Which of 9 crystals of space group P4mm that contain phosphorus has a volume per atom of 23.4 Å³, within 0.4 Å³? The volume per atom is calculated with PET-OMAD-S in UPET, one candidate at a time.

For all candidates, the mean atomic mass is known in advance. It is given below.

| candidate | mean atomic mass (u) |
|---|---|
| NaTi2PC | 32 |
| BaSn2AsP | 96 |
| BaMg2AsP | 58 |
| In3AsP2 | 80 |
| SrHg2AsP | 119 |
| BaHg2AsP | 129 |
| AlIn4Sb4P | 100 |
| Hf2Si2PCl | 80 |
| Cu2PbAsP | 88 |

In earlier results for crystals of space group P4mm that contain phosphorus, the mean atomic mass and the volume per atom mostly rise together. A higher mean atomic mass thus points to a larger volume per atom. This guides the choice. BaSn2AsP is calculated first. It gives 33.3 Å³. The result is too high. We turn to a lower mean atomic mass and choose NaTi2PC (32 u). It yields 18.8 Å³. By a straight line through the last two results, the target needs a mean atomic mass of about 52 u. We pick BaMg2AsP, whose mean atomic mass of 58 u is closest. It gives 28.5 Å³. The target was 23.4 Å³. By the data and the search rule, the wanted mean atomic mass lies between 32 u and 58 u. None of the remaining candidates lies in this range. The closest was NaTi2PC, at 18.8 Å³. So the search found no crystal.